The question is at which pressure the minimum direct gap of Si2SnO6 (C2) reaches 3.474 eV, within 0.010 eV. Calculations with PBE in Quantum ESPRESSO answer it. No runs can be made at settings other than 0, 1.5, 3 and 6 GPa.

The first run is made at 3 GPa. It gives 3.544 eV. The value is too high. A single run cannot show the direction. So a second run is made at 6 GPa, giving 3.591 eV. A straight line through the last two runs reaches the target at about -1.5 GPa. The nearest available setting is 0 GPa. It gives 3.445 eV. Drawing a straight line through the last two runs puts the target at about 1.2 GPa. The run is made at 1.5 GPa, as close as possible. It gives 3.498 eV. The settings 0 GPa and 1.5 GPa are neighbours in the range. The target of 3.474 eV lies between their results. Neither result is within the tolerance. The closer one is 1.5 GPa, with 3.498 eV. A straight line between the two results reaches the target at about 0.8 GPa.